Searching among crystals of space group R3 that contain sulfur for a wanted effective hole mass

This section searches 10 crystals of space group R3 that contain sulfur for one with an effective hole mass of 0.63 mₑ. A deviation of 0.02 mₑ is allowed. Each candidate is calculated separately with PBE in VASP.

We begin with known values. The following table gives the band gap of each candidate from earlier calculations.

| candidate | band gap (eV) |
|---|---|
| Na2NbPS6 | 0.53 |
| Li2HfWS6 | 0.72 |
| Na2Ta2S3O3 | 1.17 |
| Sc3AlGa4S12 | 1.27 |
| Na2TaNbS6 | 0.96 |
| ScAl3Ga4S12 | 1.27 |
| GaIn2BiS6 | 1.12 |
| Mg2ZrHfS6 | 1.67 |
| TiAg2WS6 | 0.35 |
| LuAlGa2S6 | 1.11 |

The choice of candidate follows earlier results. For crystals of space group R3 that contain sulfur, the effective hole mass mostly falls as the band gap rises.

The search begins with GaIn2BiS6. Its effective hole mass is 0.74 mₑ. The value lies above the target. A crystal with a larger band gap is therefore next. This is Sc3AlGa4S12, at 1.27 eV. The result is 0.62 mₑ. The target of 0.63 mₑ is met within the tolerance. The search over crystals took two runs.